At which strain along [11-20] under uniaxial stress does the volume per atom of GaSb (wurtzite) reach 28.444 Å³, within 0.010 Å³? Calculations with PBEsol in VASP answer this. Calculations are available only at the following settings: -1.5, -1, -0.5 and 0 %.

Our starting point is 0 %, which gives 28.511 Å³.

The value so far is too high. Since stretching a crystal usually gives it more volume, the next setting should lie on the side this indicates, so we try -0.5 %. It gives 28.439 Å³. With this, the target of 28.444 Å³ is met within the tolerance, and the search is complete.